The aim is to find, among 12 films that contain caesium, one with an ionisation energy of 6.08 eV, within a tolerance of 0.10 eV. The calculations use PBEsol in GPAW and are done one candidate at a time.

The band gap of each candidate is known from earlier calculations and is listed below.

| candidate | crystal structure | film | band gap (eV) |
|---|---|---|---|
| Cs2TeI6(111) | Fm-3m | 20.1 Å | 1.256 |
| CsPbBr3(010) | Pnma | 4.5 Å | 3.783 |
| CsKSe(110) | half-Heusler | 8.5 Å | 1.614 |
| Cs2TiBr3Cl3(11-20) | R3m | 14.8 Å | 1.699 |
| CsReN2F2(001) | C2/c | 6.1 Å | 1.686 |
| Cs2NaBr3(11-20) | P-3m1 | 9.5 Å | 3.871 |
| CsRbCl2(10-10) | P-3m1 | 4.0 Å | 4.565 |
| CsLi2Cl3(110) | Cmcm | 14.6 Å | 5.349 |
| CsBrF(110) | I4/mmm | 12.1 Å | 2.626 |
| CsSrCl3(110) | Cmcm | 4.1 Å | 4.245 |
| CsLiS(11-20) | P6_3/mmc | 4.3 Å | 2.024 |
| CsInO2(11-20) | P6_3/mmc | 3.4 Å | 2.353 |

Earlier results for films that contain caesium show that those with a larger band gap mostly have a higher ionisation energy. This guides the choice of the next candidate. Starting with CsReN2F2(001), we obtain 5.38 eV. The value lies below the target. The next candidate, CsBrF(110), has a larger band gap of 2.626 eV and yields 5.67 eV. Drawing a straight line through the last two results, we expect the target near a band gap of 3.955 eV. Cs2NaBr3(11-20), with 3.871 eV, is the nearest remaining candidate and gives 5.53 eV. Cs2NaBr3(11-20) moves the result away from the target, against what its band gap would suggest. The search continues with this in mind. Since the value falls short of the target, CsRbCl2(10-10) was taken next because of its larger band gap of 4.565 eV. The result is 6.03 eV. This crystal is the one the search was for. It took four runs to find it.